At which share of In replaced by Sc does the lattice parameter c of GaInO3 (P6_3/mmc) reach 11.97 Å, within 0.01 Å? Calculations with r2SCAN in the unnamed code are used to answer this question. Calculations are available only at the following settings: 0, 25, 50, 75 and 100 %.

The first run, at 100 %, gives 11.76 Å. With the extreme setting of the first run giving too low a result, every remaining candidate lay on a single side of it. Of these, 75 % was tried next, and the calculation returned 11.82 Å. Since the value is approaching the target but has not reached it, the following run is at 50 %. It returns 11.91 Å. A straight line through the last two runs reaches the target at about 33 %. The nearest available setting is 25 %, which gives 11.97 Å. The value is acceptably close to 11.97 Å, and no further runs are required.